Which pressure gives SnPbO3 (cubic perovskite) a band gap of 1.73 eV, within 0.03 eV? To find out, we calculate the band gap with PBE in GPAW 26.7.0 at several settings. The atomic positions and cell shapes come from an earlier relaxation with PBEsol. The choice is restricted to 0, 3, 6 and 9 GPa, since these are the only settings at which a run can be made.

At 6 GPa, the starting point, the result is 1.97 eV. This is too high, and a single run does not tell us which way to go. A second run at 3 GPa gives 1.75 eV. The search is finished, since this value is close enough to 1.73 eV. It took two runs.